Which of 15 crystals that contain gallium has a mean nearest-neighbour distance of 2.468 Å, within 0.040 Å? We calculate the mean nearest-neighbour distance for one candidate at a time with PET-OMat-S in UPET 0.3.1. The mean atomic mass is already known for each candidate.

```
candidate            mean atomic mass (u)
GaIn3As3P (Pmm2)                    83.74
GaIn4Bi2P3 (Imm2)                  103.99
Ga2InBN4 (P3m1)                     40.14
Al4Ga3As2P5 (R3m)                   44.42
Ga2AuBi3 (P6/mmm)                  160.56
Ga4As3P (Amm2)                      66.83
Al2Ga2AsP3 (R3m)                    45.16
Al3Ga2SbAs4 (I-4m2)                 64.18
ZnGa2S4 (spinel)                    47.58
LiGaS2 (R-3m)                       35.20
HfZn2Ga (P4/mmm)                    94.74
CsGa3 (I-4m2)                       85.52
SrAl3Ga (I-4m2)                     47.66
AlGaSbAs (Pmm2)                     73.35
ScGaBN3 (P3m1)                      27.92
```

Earlier results on crystals that contain gallium show mean atomic mass and mean nearest-neighbour distance rising together in most cases. So a higher mean atomic mass points to a larger mean nearest-neighbour distance.

We start with Ga2AuBi3, which gives 2.980 Å. We need to come down, so we choose HfZn2Ga, whose mean atomic mass is lower, at 94.74 u. This gives 2.828 Å. That is too high. So we take a crystal with a lower mean atomic mass: Ga4As3P, at 66.83 u. It gives 2.441 Å. So this crystal is the one. The search took three runs.